Question: at which shear strain between [11-20] and [1-100] does the minimum direct gap of Sb2Te3 (R-3m) reach 0.399 eV, within 0.008 eV? Calculations with G0W0@HSE06 in VASP answer it. Before these calculations, the crystal structures had been relaxed with HSE06+D3. Settings are limited to 0, +1.2, +2.4 and +3.6 %.

The first run, at +2.4 %, gives 0.314 eV. Too low. One run gives no direction, so the second is at +1.2 %, giving 0.368 eV. The linear estimate from the last two runs is about +0.5 %, so the next run is at 0 %, the nearest setting: 0.398 eV. This meets the target of 0.399 eV within tolerance, and no further runs are needed.